Using Quantum ESPRESSO 7.5 with PBEsol, we determine the biaxial strain in the (001) plane at which the maximum zone-centre phonon frequency without LO shift of ZnSe (zinc blende) comes to 210.26 cm⁻¹, allowing a tolerance of 1.00 cm⁻¹. Runs are limited to -3, -1.5, 0, +1.5 and +3 %, and no intermediate settings are available.

At +1.5 %, the starting point, the result is 206.63 cm⁻¹. As the result is too low and the direction of change is not yet known, a second calculation follows at 0 %. It yields 210.20 cm⁻¹. The target value is thus reached within the tolerance, and the search ends at this point.